Finding the strain along [001] under uniaxial stress at which NbRuW2O8 (Cmmm) reaches a chosen density

For NbRuW2O8 (Cmmm), the question is what strain along [001] under uniaxial stress gives a density of 8.60 g/cm³, within 0.01 g/cm³. Runs at different settings were calculated in UPET 0.3.1 with PET-OMAD-S. It should be kept in mind that runs are possible only at 0, +1.5, +3 and +4.5 %.

The first run, at 0 %, gives 8.65 g/cm³.
The current result is too high. From physics it is known that stretching a crystal usually lowers its density. Following this, the next run used +3 % and gave 8.55 g/cm³.
From the last two runs, a straight line would reach the target near +1.5 %. Since the nearest available setting is +1.5 %, the next run uses it and gives 8.60 g/cm³.
The result is within the tolerance, so the search is complete after three runs.